### Finding the pressure at which Ta2Nb3N5 (C2/m) reaches a given volume per atom

In this exercise, the pressure is varied until the volume per atom of Ta2Nb3N5 (C2/m) equals 10.518 Å³ within 0.020 Å³. The values are calculated with r2SCAN using the unnamed plane-wave code. Calculations are available only at the following settings: 0, 4, 8, 12 and 16 GPa.

The first run, at 0 GPa, gives 10.767 Å³. As the value found so far is too high and pressure lowers the volume per atom, the search continues with 4 GPa. The result at this setting is 10.637 Å³. Drawing a straight line through the two most recent points, we expect the target at roughly 7.7 GPa. The closest setting we can use is 8 GPa. It gives 10.515 Å³. This value is close enough to 10.518 Å³, and the search is complete after three runs.

The following table gathers the runs just described, arranged in the order in which they were performed.

```
pressure (GPa),volume per atom (Å³)
0,10.767
4,10.637
8,10.515
```